We have 10 crystals that contain iron and want one whose volume per atom is 11.0 Å³, give or take 0.2 Å³. The volume per atom is calculated with MACE-MPA-0 in MACE 0.3.16, one candidate at a time. For guidance we have the mean atomic mass of all candidates, as follows:

| candidate | mean atomic mass (u) |
|---|---|
| MnFe4Pd2Pt (Pmmm) | 85.78 |
| CrGa2Fe (P4/mmm) | 61.82 |
| Fe2Au3 (I4/mmm) | 140.52 |
| FePdPt2 (P4/mmm) | 138.11 |
| FeNiP (P-62m) | 48.50 |
| MnFe2Co2Ni7 (P-4m2) | 57.95 |
| SrScFe4Ge4 (C2/m) | 64.65 |
| FeCo4W3P4 (Pm) | 80.58 |
| Fe3Ni7Pt2 (Pmmm) | 80.71 |
| Fe8Ni3Cu (P-3m1) | 57.20 |

We lean on earlier results for crystals that contain iron, in which a higher mean atomic mass mostly goes together with a larger volume per atom. Starting with FePdPt2, we get a volume per atom of 14.9 Å³. Too high. Going to a lower mean atomic mass, we tried FeCo4W3P4 (80.58 u) and got 11.7 Å³. Drawing a straight line through the two latest results, the target should sit at a mean atomic mass of roughly 68.00 u. Among those left, SrScFe4Ge4 is nearest at 64.65 u. Its result is 16.4 Å³. With SrScFe4Ge4, the value went the wrong way. So the mean atomic mass is only part of the picture, and we continue. To bring the value down to the target, we chose a crystal with a lower mean atomic mass, namely FeNiP at 48.50 u. The result is 10.9 Å³. With that, we have found the crystal we wanted, and no further candidates need checking.